Finding the pressure that gives GaAlP2 (P3m1) a chosen lattice parameter a

We want to find the pressure at which GaAlP2 (P3m1) has a lattice parameter a of 3.8205 Å, within 0.0050 Å. To find it, we use calculations with PBEsol, carried out in VASP. Calculations are available only at the following settings: 0, 2, 4 and 8 GPa.

We start at 0 GPa and obtain 3.8465 Å. The value so far is too high. Since pressure usually shortens the lattice parameters, the next setting should lie on the side this indicates, so we try 2 GPa. It gives 3.8175 Å. The search therefore ends after two runs, since the result is within the tolerance.